## Selecting from crystals that contain arsenic by Young's modulus

One candidate at a time, the Young's modulus is calculated with MACE-MPA-0 in MACE until one of 11 crystals that contain arsenic gives 57.3 GPa within 6.0 GPa. Volume per atom of each candidate, from earlier calculations:

```
candidate,volume per atom (Å³)
AlGa2BAs2N2 (P3m1),14.90
Mg3Ni3As4 (P-43m),18.82
Tl9Sb2AsS9 (P3m1),30.05
MoSiAs (P4/nmm),15.46
AlGa5As6 (C222),23.59
InAgAsCl (R3m),28.91
Al2Ga4As3P3 (P1),22.24
Ag8SbAs3 (Amm2),19.93
MnAsPO6 (P312),10.38
Ga2InAsN2 (P3m1),16.69
CsCa4AsO3 (P-6m2),26.19
```

For crystals that contain arsenic, volume per atom and Young's modulus have mostly moved in opposite directions in earlier results: a larger volume per atom, a lower Young's modulus. Candidates are picked accordingly.

First run on AlGa2BAs2N2: 94.3 GPa.

Since the value is above the target, Mg3Ni3As4 follows, with its larger volume per atom of 18.82 Å³. It gives 59.0 GPa.

This crystal is the one sought. Search complete.